For SiGe (zinc blende), the biaxial strain in the (110) plane is varied until the volume per atom comes to 21.888 Å³, within 0.040 Å³. The calculations use SevenNet-0 in SevenNet. The available settings are -1, 0, +1 and +2 %, and runs at any other setting are not possible.

Run 1, at −1 %: 21.674 Å³. Stretching a crystal usually gives it more volume. With the value too low, +1 % is the next setting, and it yields 22.148 Å³. The last two results, joined by a straight line, reach the target at about −0.1 %. At 0 %, the nearest available setting, the result is 21.911 Å³. This is within the tolerance, and the search ends after three runs.